From a set of 11 crystals of space group F-43m, a crystal with an effective hole mass of 2.894 mₑ, allowing a deviation of 0.030 mₑ, is to be found. Each candidate is calculated individually in GPAW 26.7.0 at the PBE level. Earlier calculations provide the minimum direct gap for each candidate. These values are collected below.

<table>
<tr><th>candidate</th><th>minimum direct gap (eV)</th></tr>
<tr><td>ZnAl4CdO8</td><td>3.10</td></tr>
<tr><td>LiAl5S8</td><td>2.21</td></tr>
<tr><td>LaMgTlMoO6</td><td>1.63</td></tr>
<tr><td>NaInGeF6</td><td>4.00</td></tr>
<tr><td>Si4GePbN8</td><td>1.84</td></tr>
<tr><td>Al5AgS8</td><td>1.31</td></tr>
<tr><td>PbBIF4</td><td>2.81</td></tr>
<tr><td>KBH4</td><td>6.40</td></tr>
<tr><td>HfSi4GeN8</td><td>2.90</td></tr>
<tr><td>Al5AuS8</td><td>1.13</td></tr>
<tr><td>NaLiSiH6</td><td>1.91</td></tr>
</table>

Among crystals of space group F-43m, earlier results show that the effective hole mass is mostly larger where the minimum direct gap is larger. The candidates are chosen with this in mind.

A first calculation is made for Al5AuS8, yielding 0.946 mₑ. This result is below the target, so a crystal with a larger minimum direct gap is taken next: KBH4, whose minimum direct gap is 6.40 eV. It gives 2.903 mₑ. The target is thereby met within the tolerance, and this crystal is taken as the one looked for.